The task is to find the strain along [001] under uniaxial stress at which AgPtMo2 (Pmm2) has a Fermi velocity of 3.68 ×10⁵ m/s, to within 0.01 ×10⁵ m/s. The Fermi velocity is calculated with PBE in VASP 6.6.1. The available settings are -2, -1, 0, +1 and +2 %, and no other values can be run.

The first run, at 0 %, gives 3.64 ×10⁵ m/s.

The value is below the target. With only one run, the direction is not yet known, so we try +2 % as well and obtain 3.70 ×10⁵ m/s.

The linear estimate from the last two runs is about +1.3 %. The closest setting we can use is +1 %, and there the result is 3.68 ×10⁵ m/s.

Since this value lies within the tolerance, no further run is needed.